**Biaxial strain in the (100) plane as a means of setting the volume per atom of ThNi2P2 (P4/nmm)**

We determine the biaxial strain in the (100) plane at which the volume per atom of ThNi2P2 (P4/nmm) reaches 15.46 Å³ to within 0.02 Å³, using SevenNet-l3i5 calculations performed with SevenNet. The set of settings at which runs were possible comprises 0, +0.75, +1.5 and +2.25 % and no others.

We begin at 0 %, which gives 15.19 Å³. The current value is too low. As stretching a crystal usually gives it more volume, the appropriate next setting is +1.5 %, for which the calculation returned 15.40 Å³. The straight line through the preceding two runs meets the target at roughly +1.93 %. At the nearest available setting, +2.25 %, the result is 15.51 Å³. Although +1.5 % and +2.25 % are neighbouring settings whose results enclose the target of 15.46 Å³, both remain outside the tolerance. The search therefore ends without a match. The closest result, 15.51 Å³, belongs to +2.25 %, and interpolation suggests that the target would be reached at about +1.91 %.